Finding the biaxial strain in the (110) plane that gives TiN (rock salt) the wanted density

Here the target is a density of 5.495 g/cm³ for TiN (rock salt), within 0.009 g/cm³, and the quantity we vary is the biaxial strain in the (110) plane. Calculations are done with GFN1-xTB in tblite. Keep in mind that calculations are available only at -1.5, -0.75, 0, +0.75 and +1.5 %, so the answer has to be one of these settings.

The first run, at 0 %, gives 5.592 g/cm³. So far the result is too high. Recall that stretching a crystal usually lowers its density. Following that, we try +0.75 % next and obtain 5.545 g/cm³. A linear estimate from the last two points puts the target near +1.55 %. We take the closest setting, +1.5 %, and obtain 5.498 g/cm³. The run at +1.5 % gives 5.498 g/cm³ and meets the target of 5.495 g/cm³, after three runs.